Determination of the biaxial strain in the (001) plane at which Zr2HfTi2N5 (Immm) attains a target in-plane stress

The question addressed was at which biaxial strain in the (001) plane the in-plane stress of Zr2HfTi2N5 (Immm) attains −2.535 GPa, within 0.600 GPa. It was answered by PBEsol calculations performed with Quantum ESPRESSO. No runs can be carried out except at -1, -0.5, +0.5 and +1 %.

A first calculation was made at −1 %, yielding −5.835 GPa. So far the result is too low. It is known that more stretching needs more tensile stress. Accordingly, −0.5 % is chosen as the next setting, and −2.853 GPa is obtained. This lies within the tolerance, and the search is ended.